For In5As2P3 (R3m), at which strain along [0001] under uniaxial stress does the volume per atom come to 26.584 Å³ within 0.010 Å³? This is settled by PBEsol calculations in VASP 6.6.1. The set-up allows 0, +0.5, +1 and +1.5 % only, so any answer has to come from one of these.

At 0 % the calculation returns 26.506 Å³. +0.5 % was chosen next because stretching a crystal usually gives it more volume and the last value was too low. It comes out at 26.580 Å³. That is near enough to 26.584 Å³. Search finished after two runs.